We're looking among 11 crystals of space group P2/m for one with a longitudinal speed of sound of 5.70 km/s, to within 0.20 km/s. We work through them one by one, using PET-OMAD-S in UPET.

For each candidate, the mean nearest-neighbour distance is already known from earlier calculations, as shown in the table.

```
candidate,mean nearest-neighbour distance (Å)
Al6Cu2Ir,2.491
LaSc2AlN4,2.171
TiNbMo4,2.685
YScN2,2.311
NbW3Si8,2.613
TaW3Si8,2.611
HfTa2NbC4,2.227
YSc2N3,2.277
Li2YSbTe2Se2,2.846
CsRbCd8As6,2.783
VW3Si8,2.558
```

In crystals of space group P2/m, the trend from earlier results is that the longitudinal speed of sound is mostly lower where the mean nearest-neighbour distance is larger. We'll let that guide the choice. We start with TaW3Si8, and its longitudinal speed of sound comes out at 6.52 km/s. Too high. Next is TiNbMo4, whose mean nearest-neighbour distance is larger at 2.685 Å, and it gives 5.77 km/s. That matches the target of 5.70 km/s within the tolerance, so this crystal is the one we wanted.